This search asks at which biaxial strain in the (001) plane the minimum direct gap of Al2AsP (P-4m2) reaches 1.355 eV, within 0.006 eV. WC calculations in FLEUR MaX-R8.1 answer it. All structures use geometries that PBEsol relaxed beforehand. A run is possible at -1, 0, +1 and +2 %, and at no setting in between or beyond.

The search begins at 0 %, which gives 1.338 eV.
That is too low, and one run does not show which way to go, so a second run follows at -1 %. It gives 1.353 eV.
With this result inside the tolerance, the search is complete.